Which of 8 crystals with the rutile structure has a formation energy of −1.1422 eV/atom, within 0.1000 eV/atom? To answer this, the candidates are calculated one at a time with r2SCAN in the unnamed plane-wave code. The following table gives the mean atomic mass of every candidate. This property is known in advance.

```json
[
  {"candidate": "IrO2", "mean atomic mass (u)": 74.74},
  {"candidate": "IrS2", "mean atomic mass (u)": 85.45},
  {"candidate": "TiSe2", "mean atomic mass (u)": 68.60},
  {"candidate": "TiS2", "mean atomic mass (u)": 37.33},
  {"candidate": "IrSe2", "mean atomic mass (u)": 116.72},
  {"candidate": "MgF2", "mean atomic mass (u)": 20.77},
  {"candidate": "CaF2", "mean atomic mass (u)": 26.02},
  {"candidate": "CrBr2", "mean atomic mass (u)": 70.60}
]
```

Earlier results for crystals with the rutile structure show that those with a higher mean atomic mass mostly have a higher formation energy. This guides the choice. First, MgF2 is calculated. The result is −3.8348 eV/atom. This falls short of the target. The next crystal, IrO2, has a higher mean atomic mass of 74.74 u. Its result is −0.9478 eV/atom. By a linear estimate, the target needs a mean atomic mass of about 71.11 u. Among the remaining crystals, CrBr2 is closest (70.60 u). It gives −1.1179 eV/atom. This meets the target of −1.1422 eV/atom: CrBr2 gives −1.1179 eV/atom. The search needed three runs.